Picking one of the films with (110) faces that contain oxygen by its ionisation energy

Among 14 films with (110) faces that contain oxygen, I looked for one with an ionisation energy of 7.595 eV to within 0.100 eV. The calculations were done with PBEsol in GPAW, one candidate at a time. The table below lists the band gap for each candidate, taken from earlier calculations.

```
candidate       crystal structure                    film  band gap (eV)
TaBO4(110)               I4_1/amd                   4.4 Å            2.9
TiO2(110)                I4_1/amd                   4.0 Å            1.9
BaSrO2(110)                P4/mmm                   5.4 Å            1.7
Ge2N2O(110)                Cmc2_1                  19.7 Å            2.1
Sr2InPO6(110)               Fm-3m                   5.4 Å            2.0
Cu4SeO(110)                 P-43m                  13.2 Å            0.4
TaAlO4(110)                I4_1md                   4.6 Å            3.9
Cd2As2O7(110)                   –  11 Å, O at the surface            2.0
Lu2Si2O7(110)                C2/m                  10.6 Å            4.1
LuPO4(110)               I4_1/amd                   9.6 Å            4.7
ScTaO4(110)                I4_1md                   7.1 Å            3.4
ZnO(110)              zinc blende                   6.5 Å            1.3
Si4AsN3O2(110)                  –  9 Å, As at the surface            0.9
ZrHfO4(110)                I4_1/a                   7.1 Å            3.5
```

Earlier results for films with (110) faces that contain oxygen show that those with a larger band gap mostly have a higher ionisation energy, so I used that to guide the choice.

1. The first candidate was Sr2InPO6(110), with an ionisation energy of 4.717 eV.
2. That is too low, so the next candidate has a larger band gap: Lu2Si2O7(110), with 4.1 eV. It gave 6.650 eV.
3. The value is too low, so the next choice was LuPO4(110), whose band gap is larger at 4.7 eV. It came out at 7.552 eV.

Since that is close enough to 7.595 eV, this crystal is the one the search was meant to find, and the search ends after three runs.